This section asks which biaxial strain in the (001) plane gives MgGa4CdO8 (F-43m) an in-plane stress of -3.8 GPa, within 0.3 GPa. Each run is a PBEsol calculation in VASP. The choice is restricted to the settings -2, -1, +1 and +2 %, since runs are possible at these values only.

The first run, at -1 %, gives -1.8 GPa.

It is well established that more stretching needs more tensile stress. With the current value too high, the sensible next choice is -2 %, and it yields -3.7 GPa.

With the result inside the tolerance around the target of -3.8 GPa, the search is complete.